The question is at which pressure the lattice parameter c of Si3N4 (P31c) reaches 5.7512 Å, within 0.0030 Å. We answer it with GFN1-xTB calculations in tblite 0.8.0. The available runs are at 0, 1.5, 3 and 6 GPa only.

Starting from 0 GPa, we obtain 5.7670 Å.
The value so far is too high. Since pressure usually shortens the lattice parameters, the next setting to try is 1.5 GPa, and it gives 5.7533 Å.
This is close enough to 5.7512 Å, within the tolerance. The search ends after two runs.